Task: among 12 crystals that contain indium, find one with a mean nearest-neighbour distance of 2.474 Å to within 0.030 Å. Candidates are calculated one after another with LDA in Quantum ESPRESSO 7.5. Here is the mean atomic mass for every candidate, known before the search:

```
candidate      structure  mean atomic mass (u)
GaInAs2            P-4m2                  83.6
AlGaIn2Te4          I222                 104.6
InSi         zinc blende                  71.5
AlInO3               R3m                  38.0
In2CdSe4             I-4                  94.0
TaInO4              P2/c                  60.0
AlGa2InO6             R3                  37.7
NaInO2              R-3m                  42.5
InAlN2              R-3m                  42.5
ScGaInN3            P3m1                  45.3
Rb2In2Br3F3          R3m                  69.7
GaIn3P4            P-43m                  67.3
```

The choice is guided by earlier results for crystals that contain indium, where a higher mean atomic mass mostly came with a larger mean nearest-neighbour distance.

Starting with NaInO2: 2.235 Å. Below target. Next is TaInO4, with a higher mean atomic mass (60.0 u). Result: 1.953 Å. The result for TaInO4 goes against the guide, so there is more at play than mean atomic mass. We keep going. To raise the result, the next candidate needed a higher mean atomic mass. AlGaIn2Te4, with 104.6 u, gave 2.839 Å. A straight line through the last two results puts the target at a mean atomic mass of about 86.2 u. Of those left, GaInAs2 (83.6 u) is closest, and it gives 2.489 Å. That settles it: this is the crystal we were looking for.